Which crystal has a maximum atomic spin moment of 2.5 μB, within 0.1 μB? There are 10 crystals of space group Cmm2 to choose from. We calculate the maximum atomic spin moment for one at a time, with PBE in the unnamed code. Each candidate's volume per atom is known from earlier calculations and is shown in the table.

```
candidate    volume per atom (Å³)
ZrFe3Mo3Si6                  14.4
HfTi2VO8                     11.1
TaIr2RuO8                    11.2
NbIr2RuO8                    11.2
ZrFe3Mo3Ge6                  15.5
HfTi2NbO8                    11.6
HfTi2WO8                     11.5
ZrFe3Mo3Sn6                  18.5
HfTi2MoO8                    11.4
VIr2RuO8                     10.6
```

For crystals of space group Cmm2, earlier results link the two properties: a larger volume per atom mostly comes with a larger maximum atomic spin moment. This tells us which candidate to try.

First we calculate HfTi2VO8. This gives 0.7 μB.

The result lies below the target. So we turn to ZrFe3Mo3Ge6, which has a larger volume per atom of 15.5 Å³. Its value is 2.2 μB.

The value is below the target. The next candidate should have a larger volume per atom. We take ZrFe3Mo3Sn6, whose volume per atom is 18.5 Å³. The result is 2.5 μB.

So this is the crystal we wanted. The search took three runs.